Which of 9 crystals of space group Cm has a minimum direct gap of 1.71 eV, within 0.20 eV? We compute the minimum direct gap one candidate at a time with r2SCAN+rVV10 in VASP. The geometries come from an earlier r2SCAN relaxation.

Listed below is the mean atomic mass of each candidate, already known:

```
candidate	mean atomic mass (u)
Ge2BiSbTe5	123.78
Zn2PbTe2Se	112.02
Si5Ge7	54.07
ZrHfGe2O8	45.25
AlGaIn2P4	56.28
Ti2SnPb3O9	65.34
ZnCdHgTe3	126.86
Mg2PbTe2Se	98.33
Sc2HfGeO7	41.18
```

Earlier results for crystals of space group Cm show that those with a higher mean atomic mass mostly have a smaller minimum direct gap, which guides the choice.

Starting with ZnCdHgTe3, the minimum direct gap comes out as 0.65 eV. Too low. Next is Zn2PbTe2Se, with the lower mean atomic mass of 112.02 u, giving 1.19 eV. The last two results, joined by a straight line, suggest a mean atomic mass of roughly 97.73 u. The remaining candidate nearest to it, Mg2PbTe2Se at 98.33 u, yields 1.76 eV. After three runs, Mg2PbTe2Se gives 1.76 eV and meets the target of 1.71 eV.